PET-MAD-S 1.6 calculations in UPET, one candidate at a time, seek an elastic constant C11 of 80.8 GPa (within 6.0 GPa) among 12 crystals that contain phosphorus.

The table lists the mean nearest-neighbour distance of each candidate, as obtained in earlier calculations.

```json
[
  {"candidate": "Ca2PCl", "structure": "P3m1", "mean nearest-neighbour distance (Å)": 2.805},
  {"candidate": "GaIn2AsP2", "structure": "P-3m1", "mean nearest-neighbour distance (Å)": 2.686},
  {"candidate": "K4BeAsP", "structure": "R3m", "mean nearest-neighbour distance (Å)": 2.764},
  {"candidate": "MgPbAsP", "structure": "R3m", "mean nearest-neighbour distance (Å)": 2.594},
  {"candidate": "Al5InP2N4", "structure": "P3m1", "mean nearest-neighbour distance (Å)": 1.994},
  {"candidate": "AlGa5As2P4", "structure": "P3m1", "mean nearest-neighbour distance (Å)": 2.351},
  {"candidate": "LaP", "structure": "rock salt", "mean nearest-neighbour distance (Å)": 3.013},
  {"candidate": "InTlPN", "structure": "R3m", "mean nearest-neighbour distance (Å)": 2.332},
  {"candidate": "Al5PC3", "structure": "P6_3mc", "mean nearest-neighbour distance (Å)": 2.037},
  {"candidate": "B4PN3", "structure": "P-43m", "mean nearest-neighbour distance (Å)": 1.673},
  {"candidate": "In2SbP", "structure": "R3m", "mean nearest-neighbour distance (Å)": 2.625},
  {"candidate": "Ga4InAsP4", "structure": "R3m", "mean nearest-neighbour distance (Å)": 2.387}
]
```

The choice is guided by earlier results for crystals that contain phosphorus: where the mean nearest-neighbour distance is larger, the elastic constant C11 is mostly lower. First candidate: K4BeAsP, giving 33.2 GPa. The result is too low, so In2SbP follows, with a smaller mean nearest-neighbour distance of 2.625 Å. It yields 84.8 GPa. With the result inside the tolerance of the target, this crystal is the one sought. The search took two runs.